A search among films that contain sodium for a given work function

We want to find, among 11 films that contain sodium, one whose work function is 3.2 eV to within 0.1 eV. Each candidate is calculated in turn with PBEsol in GPAW. Earlier calculations already give the mean nearest-neighbour distance of each candidate, as listed in the table below.

| candidate | crystal structure | film | mean nearest-neighbour distance (Å) |
|---|---|---|---|
| NaCrS2(11-20) | P-3m1 | 5.3 Å | 2.3572 |
| Na3Zr3Al2(0001) | – | 10 Å, Na at the surface | 2.9599 |
| NaO2(010) | – | 8 Å, O at the surface | 1.6578 |
| Na2AlTlSi2(100) | – | 8 Å, Tl at the surface | 2.7253 |
| Na3In(100) | I4/mmm | 4.8 Å | 3.2519 |
| NaHfGa8(010) | C2/m | 6.7 Å | 2.6801 |
| NaCrSe2(11-20) | R-3m | 5.6 Å | 2.5587 |
| NaScCdHg(110) | P4mm | 9.8 Å | 2.9412 |
| NaMoF6(001) | Fm-3m | 12.5 Å | 1.9263 |
| NaLiAgSn2(001) | – | 10 Å, Na at the surface | 2.7922 |
| Na3N(11-20) | P6/mmm | 8.9 Å | 2.3662 |

Earlier results for films that contain sodium show that those with a larger mean nearest-neighbour distance mostly have a smaller work function, and this guides which candidate to try next.

The search begins with NaHfGa8(010), at 4.0 eV. Because the result is too high, we choose Na3In(100) next, whose mean nearest-neighbour distance of 3.2519 Å is larger. Its value is 2.7 eV. From a straight line through the previous two points, the target should correspond to a mean nearest-neighbour distance near 3.0320 Å. Na3Zr3Al2(0001), with 2.9599 Å, is the closest candidate left and comes out at 3.2 eV. This crystal therefore fulfils the search, which ends after three runs.